A search among crystals that contain cadmium for a given effective electron mass

Which of 9 crystals that contain cadmium has an effective electron mass of 0.19 mₑ, within 0.01 mₑ? To find out, we calculate the effective electron mass for one candidate after another with PBE in GPAW. Before these calculations, all structures were relaxed with PBEsol. Below is the minimum direct gap of every candidate as obtained in earlier calculations.

<table>
<tr><th>candidate</th><th>minimum direct gap (eV)</th></tr>
<tr><td>Sc4ZnCdO8 (F-43m)</td><td>3.11</td></tr>
<tr><td>Cd3SeS2 (P31m)</td><td>0.95</td></tr>
<tr><td>KYCd2Cl8 (Cm)</td><td>3.26</td></tr>
<tr><td>ZnCdSeS (Pmm2)</td><td>1.02</td></tr>
<tr><td>Mg3Zn2CdSe6 (P31m)</td><td>1.59</td></tr>
<tr><td>ZnAl4CdO8 (F-43m)</td><td>3.27</td></tr>
<tr><td>BeCd3TeSe3 (P3m1)</td><td>0.92</td></tr>
<tr><td>Zn2Cd2Te3Se (C2)</td><td>0.92</td></tr>
<tr><td>Zn2CdTeS2 (P3m1)</td><td>0.36</td></tr>
</table>

To pick candidates, we rely on what earlier results for crystals that contain cadmium show: those with a larger minimum direct gap mostly also have a larger effective electron mass.

The search begins with Cd3SeS2, at 0.11 mₑ. Below target. A candidate with a larger minimum direct gap is taken: ZnCdSeS, minimum direct gap = 1.02 eV, giving 0.11 mₑ. Because the result is too low, we choose Mg3Zn2CdSe6 next, whose minimum direct gap of 1.59 eV is larger. Its value is 0.13 mₑ. Below target. The next choice is Sc4ZnCdO8, with a larger minimum direct gap of 3.11 eV. Its result is 0.40 mₑ. The search is closed without a match. In the course of four runs, the computed results and the search rule together indicated that the crystal we want should have a minimum direct gap between 1.59 eV and 3.11 eV, yet none of the candidates still left to try has a minimum direct gap in that span. The closest we came was with Mg3Zn2CdSe6, at 0.13 mₑ.